This section reports on a search among 12 crystals of space group R-3m for one with an electronic permittivity of 7.37, with a tolerance of 0.30. Each candidate is calculated in turn with PBEsol in the unnamed plane-wave code. Earlier calculations give the following values of the minimum direct gap for the candidates.

| candidate | minimum direct gap (eV) |
|---|---|
| Si3Ge3N8 | 1.6 |
| Na2BrF | 3.0 |
| Sc3GaN4 | 1.5 |
| RbLaS2 | 2.7 |
| AlCuSe2 | 1.7 |
| BaTiF6 | 4.7 |
| Sc2InBN4 | 1.9 |
| Ba3Ta2O8 | 4.6 |
| Zr3Ge3N8 | 1.5 |
| KLuS2 | 3.0 |
| Na2ClF | 4.2 |
| K4BrCl3 | 4.5 |

Earlier results for crystals of space group R-3m show that those with a larger minimum direct gap mostly have a lower electronic permittivity, and this guides the choice of candidates.

The search started from Sc3GaN4, for which the calculated electronic permittivity is 10.31.

As the value is too high, the search moved to a larger minimum direct gap, taking RbLaS2 (2.7 eV). The outcome was 4.82.

A linear estimate from the last two results suggests a minimum direct gap of roughly 2.1 eV. The closest remaining candidate is Sc2InBN4, with 1.9 eV, whose calculation yielded 10.21.

The search has concluded without a match. On the basis of the results so far and the rule that guided the search, the wanted crystal should have a minimum direct gap between 1.9 eV and 2.7 eV, but none of the untried candidates falls in that interval. The closest result was that of RbLaS2, at 4.82.